The maximum gap near the Fermi level was to come to 1.29 eV, within 0.10 eV, for one of 12 germanium-doped crystals. The candidates were calculated singly with PBEsol in the unnamed plane-wave code.

Each candidate's distance to the site's neighbours, known from previous calculations, is shown in the table below.

```json
[
  {"candidate": "Na3InP2O8", "crystal structure": "C2/m", "defect": "Ge-doped, cell of 56 atoms", "mean distance to neighbours (Å)": 1.753},
  {"candidate": "CdSiP2", "crystal structure": "I-42d", "defect": "Ge-doped, cell of 32 atoms", "mean distance to neighbours (Å)": 2.328},
  {"candidate": "Ga5AsP4", "crystal structure": "Cm", "defect": "Ge-doped, cell of 30 atoms", "mean distance to neighbours (Å)": 2.394},
  {"candidate": "Ba3SiO5", "crystal structure": "I4/mcm", "defect": "Ge-doped, cell of 72 atoms", "mean distance to neighbours (Å)": 1.763},
  {"candidate": "InS", "crystal structure": "–", "defect": "Ge-doped, sheet, cell of 36 atoms", "mean distance to neighbours (Å)": 2.491},
  {"candidate": "Ca2NCl", "crystal structure": "R-3m", "defect": "Ge-doped, cell of 28 atoms", "mean distance to neighbours (Å)": 2.741},
  {"candidate": "SiO2", "crystal structure": "P3_221", "defect": "Ge-doped, cell of 27 atoms", "mean distance to neighbours (Å)": 2.398},
  {"candidate": "ZnCuAgSnSe4", "crystal structure": "I-4", "defect": "Ge-doped, cell of 32 atoms", "mean distance to neighbours (Å)": 2.437},
  {"candidate": "ZrSiO4", "crystal structure": "I4_1/amd", "defect": "Ge-doped, cell of 36 atoms", "mean distance to neighbours (Å)": 1.734},
  {"candidate": "SrCu2SiS4", "crystal structure": "I-42m", "defect": "Ge-doped, cell of 32 atoms", "mean distance to neighbours (Å)": 2.218},
  {"candidate": "AlIn3P4", "crystal structure": "P-43m", "defect": "Ge-doped, cell of 32 atoms", "mean distance to neighbours (Å)": 2.439},
  {"candidate": "Ga3In4AsP6", "crystal structure": "Cm", "defect": "Ge-doped, cell of 28 atoms", "mean distance to neighbours (Å)": 2.513}
]
```

Previous results for germanium-doped crystals indicated that the maximum gap near the Fermi level mostly fell as the distance to the site's neighbours rose, those with a larger distance to the site's neighbours having a smaller maximum gap near the Fermi level. The search followed this.

1. The calculation for Ge-doped AlIn3P4, taken first, gave 0.83 eV.
2. The result was too low. Next came Ge-doped CdSiP2, with a smaller distance to the site's neighbours of 2.328 Å, which gave 1.24 eV.

The crystal sought had been found, after two runs.